This section determines which biaxial strain in the (001) plane brings the volume per atom of HfNiGe (half-Heusler) to 15.6 Å³ within 0.1 Å³, using WC in GPAW. Calculations are available only at -3.6, -2.4, -1.2 and 0 %.

A first calculation at 0 % yields 16.3 Å³. So far the value is too high. It is known that stretching a crystal usually gives it more volume. The next run accordingly used -1.2 % and obtained 16.1 Å³. From a linear estimate through the last two points, the target lies at about -4.2 %. The next run therefore uses -3.6 % and gives 15.6 Å³. With this result inside the tolerance, the search is complete.